At which biaxial strain in the (0001) plane does the minimum optical phonon frequency of NbN (NiAs type) reach 180.8 cm⁻¹, within 1.0 cm⁻¹? We answer this with r2SCAN calculations in the unnamed code. The calculations can be set up for the following settings and no others: -1, 0, +1 and +2 %.

At 0 %, the first calculation yields 172.7 cm⁻¹.
The result falls short of the target. A second run at +2 % is needed to see the trend, and it yields 153.1 cm⁻¹.
A straight line through the last two points hits the target at about -0.8 %. At -1 %, the closest available, we obtain 181.4 cm⁻¹.
The deviation from the target of 180.8 cm⁻¹ is within the tolerance, so no further runs are needed.